Here the search runs over 8 crystals that contain indium. The aim is a band gap of 0.27 eV, within 0.06 eV, and each candidate is calculated separately with PBE in VASP. The structures used here are not relaxed with the present method but had been relaxed earlier with LDA. The mean atomic mass is already known for all candidates. It is listed in the following table.

| candidate | mean atomic mass (u) |
|---|---|
| Ba2GaInO4F2 (I4/mmm) | 56 |
| InCuTe2 (I-42d) | 108 |
| InMo3Te3 (P6_3/m) | 112 |
| In2Si2O7 (C2/m) | 36 |
| YScInN3 (C2/m) | 48 |
| InCuTe2 (P4/mmm) | 108 |
| GaInPt4 (P-6m2) | 161 |
| Ga2InP3 (Cc) | 58 |

The choice is guided by what earlier results show for crystals that contain indium: a higher mean atomic mass usually comes with a smaller band gap.

1. We begin with GaInPt4 and obtain 0.00 eV.
2. Too low. Following the rule of thumb, we choose InMo3Te3, whose mean atomic mass of 112 u is lower, and find 0.00 eV.
3. The value falls short, so we pick InCuTe2 (I-42d), whose mean atomic mass is lower at 108 u. It yields 0.26 eV.

With this, the crystal that matches the target of 0.27 eV has been found.